The task is to find the biaxial strain in the (11-20) plane at which Zn3Cd2Te2S3 (R3m) has an in-plane stress of 0.367 GPa, to within 0.050 GPa. The calculations use CHGNet 0.3.0+D3(BJ) in the chgnet package. Keep in mind that runs are possible only at -1, -0.5, +0.5 and +1 %.

We start at -1 % and obtain -0.464 GPa. So far the result is too low. We know that more stretching needs more tensile stress, and this tells us which side to move to. The next setting is +0.5 %, and it gives 0.200 GPa. Fitting a straight line through the last two results gives about +0.88 %. The next run is at +1 %, as close as we can get, and it gives 0.463 GPa. Neither +0.5 % nor +1 % comes within the tolerance, although the target of 0.367 GPa lies between their results. The closest is +1 %, with 0.463 GPa. A straight line between the two results reaches 0.367 GPa at about +0.82 %.